## Search for a given surface energy among films with (110) faces

To find which of 13 films with (110) faces came to a surface energy of 0.365 J/m², within 0.070 J/m², candidates were calculated singly in VASP with r2SCAN. The following table lists the mean nearest-neighbour distance of every candidate, as obtained in earlier calculations.

```
candidate       crystal structure    film  mean nearest-neighbour distance (Å)
Al3NiCuPt(110)               P4mm   6.3 Å                                 2.51
SrCaPCl(110)               P4/mmm   6.1 Å                                 2.88
Cs2PtBr6(110)               Fm-3m   3.9 Å                                 2.74
ZrO2(110)                I4_1/amd   7.1 Å                                 2.00
TiNbCu2(110)                 P4mm   4.4 Å                                 2.55
NiCu2Ag(110)                 P4mm   7.6 Å                                 2.44
MgTe(110)             zinc blende   4.6 Å                                 2.71
Ac(110)                       fcc   5.9 Å                                 3.88
Cs2IBr(110)                P4/mmm  15.5 Å                                 3.78
CsKF2(110)                 P4/mmm  11.4 Å                                 2.74
NbRh(110)                  P4/mmm   4.0 Å                                 2.66
Al2AsP(110)                Pmn2_1   6.8 Å                                 2.33
Ni3Sn4(110)                  C2/m   7.6 Å                                 2.53
```

For films with (110) faces, earlier results indicated that the surface energy was mostly lower where the mean nearest-neighbour distance was larger. This rule guided the search.

1. For the first candidate, NbRh(110), the result was 2.533 J/m².
2. The result was too high, so a crystal with a larger mean nearest-neighbour distance was taken next: Cs2IBr(110), whose mean nearest-neighbour distance is 3.78 Å. It gave 0.145 J/m².
3. To raise the value, SrCaPCl(110) was calculated next, its mean nearest-neighbour distance being 2.88 Å and thus smaller. The result was 0.334 J/m².

With this result the crystal sought was found, and no further candidates were calculated.